The question is at which biaxial strain in the (0001) plane the effective electron mass of CaCO3 (R-3c) reaches 1.831 mₑ, within 0.005 mₑ. I answered it with r2SCAN calculations in VASP. Runs are only possible at -0.8, 0, +0.8 and +1.6 %, so I'll stick to those.

I started at 0 % and got 1.807 mₑ. The value is below the target, and with a single point I can't tell the direction, so I tried +0.8 % next, which gives 1.767 mₑ. A linear estimate from the last two runs gives roughly -0.48 %, so the next run was at -0.8 %, the closest I can do, with 1.828 mₑ. -0.8 % meets the target with 1.828 mₑ, so I stopped there after three runs.